We are given 14 crystals that contain boron. We look for one whose density equals 11.3 g/cm³ to within 0.4 g/cm³. Each candidate is calculated separately with PBEsol in GPAW 26.7.0.

We already have the mean atomic mass for each crystal. It is shown in the table.

```json
[
  {"candidate": "ZnCdB4H16 (Cmm2)", "mean atomic mass (u)": 10.78},
  {"candidate": "SiB4 (R-3m)", "mean atomic mass (u)": 14.27},
  {"candidate": "Cr6SiSnB (P-6)", "mean atomic mass (u)": 52.18},
  {"candidate": "TiMoB4 (Pmmm)", "mean atomic mass (u)": 31.18},
  {"candidate": "Ti3Ga2Pt3B (Amm2)", "mean atomic mass (u)": 97.68},
  {"candidate": "CdCoB2 (Amm2)", "mean atomic mass (u)": 48.24},
  {"candidate": "B2SbN (P-4m2)", "mean atomic mass (u)": 39.35},
  {"candidate": "WB4 (Immm)", "mean atomic mass (u)": 45.42},
  {"candidate": "LuYCo6B4 (P6/mmm)", "mean atomic mass (u)": 55.06},
  {"candidate": "NbBO4 (I4_1/amd)", "mean atomic mass (u)": 27.95},
  {"candidate": "GaB3SbAs3 (R3m)", "mean atomic mass (u)": 56.08},
  {"candidate": "Hf2BC (R-3m)", "mean atomic mass (u)": 94.95},
  {"candidate": "AlB3As2P2 (Cm)", "mean atomic mass (u)": 33.90},
  {"candidate": "B6O (R-3m)", "mean atomic mass (u)": 11.55}
]
```

Among crystals that contain boron, a higher mean atomic mass mostly goes with a higher density. This is known from earlier results. It helps us choose the next candidate.

The first candidate is ZnCdB4H16. Its density comes out as 2.1 g/cm³.

The last result lies below the target. We pick Ti3Ga2Pt3B, since its mean atomic mass of 97.68 u is higher. Its result is 11.5 g/cm³.

The value matches the target within the tolerance. This crystal is the one sought, found after two runs.